The question is which biaxial strain in the (0001) plane gives GaCuO2 (P6_3/mmc) a maximum zone-centre phonon frequency without LO shift of 707.7 cm⁻¹, within a tolerance of 0.7 cm⁻¹. Each step is a calculation with PBE, carried out in the unnamed plane-wave code. Because runs can only be performed at -1, 0, +1 and +2 %, the question comes down to choosing among these settings.

Starting at 0 %, the calculation returns 717.0 cm⁻¹. Since the value is too high and the direction is not yet known, a second run is made at +1 %. It yields 712.6 cm⁻¹. On a linear estimate, the target lies at about +2.1 %. The nearest setting that can be used is +2 %, and it gives 708.2 cm⁻¹. The result sits close enough to the target to count as a hit, and the search finishes after three runs.

For reference, all of these runs are collected here in the sequence in which they were made.

| strain (%) | max. phonon at Γ, no LO shift (cm⁻¹) |
|---|---|
| 0 | 717.0 |
| 1 | 712.6 |
| 2 | 708.2 |